Which of 12 crystals of three elements has a Young's modulus of 155 GPa, within 9 GPa? Calculations with MACE-MPA-0 in MACE are run for one candidate at a time. The volume per atom of every candidate is known from earlier calculations. The following table collects these values.

| candidate | volume per atom (Å³) |
|---|---|
| Co7Pd6Pt (P4/mmm) | 13.43 |
| W5Si9Ge (Fmm2) | 13.67 |
| ZnTeO4 (Pnma) | 14.34 |
| NbCo6Mo (P4/mmm) | 12.05 |
| HgGeSb2 (R3m) | 33.37 |
| Ta3Se2S2 (Cm) | 18.50 |
| Ga6As5P (P3m1) | 23.23 |
| Hf5Se3S (Cm) | 21.26 |
| Hf5B4C (R-3m) | 13.97 |
| LaNbS4 (C2/c) | 23.79 |
| Ti2Si3C5 (R3m) | 11.66 |
| FeCo6Pt7 (P4/mmm) | 13.61 |

For crystals of three elements, the Young's modulus has mostly decreased as the volume per atom increased in earlier results. The choice of the next candidate follows this pattern.

1. The calculation begins with W5Si9Ge and yields 478 GPa.
2. Too high a value calls for a larger volume per atom. The candidate HgGeSb2, with 33.37 Å³, is calculated next and gives 27 GPa.
3. Too low a value calls for a smaller volume per atom. The candidate LaNbS4, with 23.79 Å³, is calculated next and gives 58 GPa.
4. The value falls short of the target, so the search moves to a smaller volume per atom. The next candidate, Ta3Se2S2, has 18.50 Å³. It yields 151 GPa.

This is the crystal that was looked for. No further candidate needs to be examined.